To find the pressure that brings the volume per atom of YGa2InN4 (Pmmm) to 11.219 Å³ within 0.040 Å³, runs with PBEsol in VASP are made at several settings. Runs could be performed at 0, 5, 10 and 15 GPa and at no other settings.

To begin with, a run at 0 GPa gives 11.769 Å³. Here the value was too high, and pressure lowers the volume per atom. The next setting chosen on that basis was 5 GPa, giving 11.466 Å³. Drawing a straight line through the last two results puts the target near 9.1 GPa, so the next run is at 10 GPa, the closest setting available. It gives 11.200 Å³. The result falls within the tolerance, which concluded the search.